At which biaxial strain in the (0001) plane does the mean nearest-neighbour distance of MoSeS (P-6m2) come to 2.4797 Å, within 0.0007 Å? SevenNet-0+D3(BJ) calculations in SevenNet 0.13.0 were used to find out. The calculations could be set up at -0.75, 0, +0.75 and +1.5 % and at no other settings.

The first run, at 0 %, gave 2.4699 Å. The last result was too low. The next setting, +1.5 %, was chosen on the side indicated by the fact that stretching a crystal usually moves its atoms apart. It gave 2.4799 Å. This satisfied the target value, 2.4797 Å, within the tolerance. The search was stopped after two runs. By interpolating between the runs, 2.4797 Å itself corresponded to roughly +1.470 %.